**Setting the mean nearest-neighbour distance of Al2FeRuO6 (R3) by biaxial strain in the (0001) plane**

Using UPET at the PET-OMat-S level, we searched for the biaxial strain in the (0001) plane giving Al2FeRuO6 (R3) a mean nearest-neighbour distance of 1.917 Å, within 0.001 Å. Calculations can only be run at the following settings: 0, +0.75, +1.5 and +2.25 %.

At +1.5 % the result is 1.930 Å.

So far the result is too high, and stretching a crystal usually moves its atoms apart. That points to +0.75 %, which gives 1.924 Å.

The last two points, joined by a straight line, meet the target at about -0.12 %. We used 0 %, the nearest setting, which gives 1.917 Å.

That meets the tolerance, and the search finishes after three runs.

The full sequence of runs is set out below in the order in which they were made.

```
strain (%)  mean nearest-neighbour distance (Å)
1.5                                       1.930
0.75                                      1.924
0                                         1.917
```